# The ionisation energy of films with (110) faces compared with a target value

Which of 13 films with (110) faces has an ionisation energy of 5.24 eV, within 0.05 eV? The ionisation energy is calculated with revPBE in GPAW, one candidate at a time. The crystal structures were relaxed beforehand with PBE, a different method from the one used for the values here.

The following table collects the band gap of the candidates from earlier calculations.

```
candidate,crystal structure,film,band gap (eV)
CdSe(110),zinc blende,13.2 Å,1.2
GaP(110),zinc blende,11.7 Å,1.3
SrCO3(110),Pnma,11.2 Å,3.5
TiPtSi(110),half-Heusler,10.4 Å,0.2
PbTe(110),rock salt,9.3 Å,1.0
CuBr(110),zinc blende,8.1 Å,1.6
GaSb(110),zinc blende,4.4 Å,1.0
CuInS2(110),I-42d,7.9 Å,0.7
SiO2(110),C222_1,13.2 Å,1.7
GaCuS2(110),I-42d,3.8 Å,2.2
CdTe(110),zinc blende,4.7 Å,2.2
AlCuTe2(110),I-42d,6.5 Å,0.4
InAgS2(110),I-42d,8.4 Å,1.2
```

Within films with (110) faces, the ionisation energy has mostly been higher where the band gap is larger, according to earlier results. This rule, limited to films with (110) faces, steers the choice of candidates.

The first calculation, for GaCuS2(110), gives an ionisation energy of 5.66 eV. That is too high, so the next candidate has a smaller band gap: SiO2(110), with 1.7 eV. It gives 6.00 eV. This is a step in the wrong direction. For SiO2(110) the band gap did not predict the result well, which shows that other factors matter too. The search goes on. Since the result lies above the target, we turn to a crystal with a smaller band gap. This is CuInS2(110), at 0.7 eV, and it gives 4.99 eV. That is too low, so the next candidate has a larger band gap: GaSb(110), with 1.0 eV. It gives 4.78 eV. The rule of thumb fails for GaSb(110), whose result lies further from the target. Something besides the band gap plays a part, and the search continues. Since the result lies below the target, we turn to a crystal with a larger band gap. This is GaP(110), at 1.3 eV, and it gives 5.29 eV. With this result the search is complete, and this is the crystal that was looked for.